The target is a density of 11.57 g/cm³ for AuSn (NiAs type), with a tolerance of 0.01 g/cm³. The biaxial strain in the (11-20) plane is varied, and each setting is calculated with PET-OMAD-S in UPET 0.3.1. Only the values 0, +1, +2 and +3 % can be sampled in the calculations.

The starting point is 0 %. It gives 11.65 g/cm³. The value so far is too high. We know that stretching a crystal usually lowers its density. The next run therefore used +1 %. It gave 11.57 g/cm³. This meets the target of 11.57 g/cm³ within the tolerance. The search ends.